Biaxial strain in the (100) plane needed to reach a target in-plane stress for SnS (Pnma)

For SnS (Pnma), runs with rVV10 in the unnamed code search for the biaxial strain in the (100) plane that brings the in-plane stress to 1.71 GPa, within 0.20 GPa. Sampling is restricted to -2.4, -1.2, +1.2 and +2.4 %, with nothing in between.

Starting at −2.4 % yields −2.21 GPa. The value so far is too low. Since more stretching needs more tensile stress, the next run moves to +1.2 %, which gives 0.87 GPa.

A straight line through the last two runs reaches the target at about +2.2 %. The nearest available setting, +2.4 %, gives 1.61 GPa. This falls within the tolerance, so the search for 1.71 GPa ends with three runs.